# Biaxial strain in the (001) plane needed for a target maximum zone-centre phonon frequency without LO shift of Sn (I4_1/amd)

This search varies the biaxial strain in the (001) plane for Sn (I4_1/amd). The target maximum zone-centre phonon frequency without LO shift is 132 cm⁻¹, within 1 cm⁻¹. Each run is a calculation with PBEsol in VASP. The choice of setting is limited to 0, +0.8, +1.6 and +2.4 %.

First run at +0.8 %. Result: 127 cm⁻¹. Below the target. One point gives no direction. Second run at 0 %: 132 cm⁻¹. This is close enough. The search stops.